The aim is to find the biaxial strain in the (001) plane for which In2AsN (Pmn2_1) has a volume per atom of 22.464 Å³, to within 0.040 Å³. Calculations with MACE-MPA-0, carried out in MACE 0.3.16, serve this purpose. Calculations can be performed only at the following settings: 0, +1.2, +2.4 and +3.6 %.

At +1.2 %, the first run produces a value of 21.953 Å³. It is known that stretching a crystal usually gives it more volume. As the value at this stage is too low, the search proceeds to +3.6 %, which gives 22.442 Å³. The value falls within the accepted tolerance, which brings the search to an end after two runs.